The aim was to find which of 13 crystals of space group R-3m that contain oxygen had a minimum direct gap of 0.4 eV, within 0.1 eV. The minimum direct gap was calculated for one candidate at a time with PW91 in SIESTA.

The volume per atom of each candidate was known from earlier calculations and is listed below.

```
candidate  volume per atom (Å³)
NaTlO2                    14.27
CuRhO2                    12.07
MgZnO2                     9.92
ZrTiO4                    10.34
LiAlO2                     8.39
AuAsO2                    14.95
Mg6ZnO7                    9.80
ScAuO2                    14.07
InCuO2                    14.43
LiRhO2                     9.77
LiGaO2                     9.32
MgSnO2                    13.25
AlCuO2                    10.26
```

The search drew on earlier results for crystals of space group R-3m that contain oxygen, in which a larger volume per atom mostly coincided with a smaller minimum direct gap.

The search began with CuRhO2, which gave 1.0 eV. Since the value exceeded the target, MgSnO2 was chosen for its larger volume per atom of 13.25 Å³. Its result was 1.2 eV. The rule of thumb failed for MgSnO2, whose result lay further from the target. The volume per atom was therefore not the whole story, and the search proceeded. Since the value exceeded the target, InCuO2 was chosen for its larger volume per atom of 14.43 Å³. Its result was 0.5 eV. This crystal met the target, so the search stopped here.